We searched for the biaxial strain in the (010) plane that brought the mean nearest-neighbour distance of W3MoSe4S4 (Pmm2) to 2.4582 Å, within 0.0010 Å, using PET-OMat-S+D3(BJ) calculations performed with UPET. The grid of settings comprised -2, -1, 0, +1 and +2 % only.

The search began at 0 %, where the value was 2.4693 Å.

The result was too high. It is known that stretching a crystal usually moves its atoms apart. The search therefore moved to −2 %, and this run gave 2.4577 Å. The result met the target of 2.4582 Å within the tolerance, so no further runs were made.